Searching crystals of space group P-3m1 for a given maximum zone-centre phonon frequency without LO shift

Which of 11 crystals of space group P-3m1 has a maximum zone-centre phonon frequency without LO shift of 280.31 cm⁻¹, within 20.00 cm⁻¹? The maximum zone-centre phonon frequency without LO shift is calculated for one candidate at a time with PET-MAD-S 1.6 in UPET.

The following table gives the known mean atomic mass of each candidate.

```
candidate  mean atomic mass (u)
CaPb2P2                  103.29
Zr2CN                     52.12
Hf2CN                     95.75
V3WP4                     57.57
AuSn2Bi                  160.84
HfW2N3                    98.03
Ti2CN                     30.44
Sn3TeS2                   91.31
InCu2Au                  109.72
Sn2PbSe3                 113.59
ZnPb2Se3                 119.45
```

Among crystals of space group P-3m1, a higher mean atomic mass has in earlier results mostly gone together with a lower maximum zone-centre phonon frequency without LO shift. The search draws on this tendency. The search starts with HfW2N3. The result is 550.03 cm⁻¹. The value lies above the target. A higher mean atomic mass is called for, and ZnPb2Se3, at 119.45 u, gives 168.07 cm⁻¹. Through the two latest results we draw a straight line, which meets the target near a mean atomic mass of 113.16 u. We take Sn2PbSe3, with 113.59 u, and obtain 150.38 cm⁻¹. With Sn2PbSe3, the search moves away from the target. The mean atomic mass clearly does not account for everything. We proceed nonetheless. Since the value is too low, the next candidate should have a lower mean atomic mass. For CaPb2P2 (103.29 u), the result is 280.57 cm⁻¹. This value is close enough to the target of 280.31 cm⁻¹. The search among the crystals ends here.